Here the candidates are 9 films with (11-20) faces, and the target is an electron affinity of 2.71 eV within 0.07 eV. We compute it with r2SCAN+D3(BJ) in VASP 6.6.1 for one crystal at a time. Keep in mind that the geometries come from a PBEsol relaxation carried out beforehand. Earlier calculations give the band gap of each candidate, as listed in the table below.

```
candidate	crystal structure	film	band gap (eV)
In3As2N(11-20)	P3m1	6.0 Å	0.59
CdSe(11-20)	wurtzite	10.8 Å	1.87
Al2CS(11-20)	P3m1	8.6 Å	1.66
Sr2PH(11-20)	P3m1	8.8 Å	1.61
Cd2PCl(11-20)	–	9 Å, P at the surface	1.23
AlGaAsN(11-20)	R3m	7.1 Å	0.71
InSb(11-20)	wurtzite	9.2 Å	1.27
Zn2TeS(11-20)	P3m1	8.1 Å	2.48
Cd4AsPCl2(11-20)	–	9 Å, As at the surface	1.18
```

Earlier results for films with (11-20) faces show that those with a larger band gap mostly have a smaller electron affinity. We use this to decide which candidate to try next. Our first candidate, In3As2N(11-20), gives 4.49 eV. The value exceeds the target, so Sr2PH(11-20), with a larger band gap of 1.61 eV, comes next and gives 1.73 eV. With the value too low, the next choice is Cd4AsPCl2(11-20), which has a smaller band gap of 1.18 eV and gives 4.20 eV. Drawing a straight line through the last two results, we expect the target at a band gap of roughly 1.44 eV. We take InSb(11-20) (1.27 eV) and obtain 3.71 eV. After four runs, we can close the search without a hit. The results and the guiding rule place the wanted band gap between 1.27 eV and 1.61 eV, and no remaining candidate lies there. The nearest value we found belongs to Sr2PH(11-20), with 1.73 eV.